# Finding the biaxial strain in the (0001) plane that gives Mg2AsCl (R3m) a chosen minimum direct gap

For Mg2AsCl (R3m), we need the biaxial strain in the (0001) plane at which its minimum direct gap comes to 0.45 eV within 0.01 eV. We find it with LAK runs in VASP 6.6.1. Runs can only be done at -3, -1.5, 0, +1.5 and +3 %.

Starting at -3 %, the calculation yields 0.27 eV. Since the opening run used a limiting setting and its value was too low, only one side is left to try. Running 0 % next gives 0.40 eV. Linearly, the last two runs point to about +1.2 %. Running at +1.5 %, the nearest available, yields 0.45 eV. Since this falls within the tolerance, no further run is needed.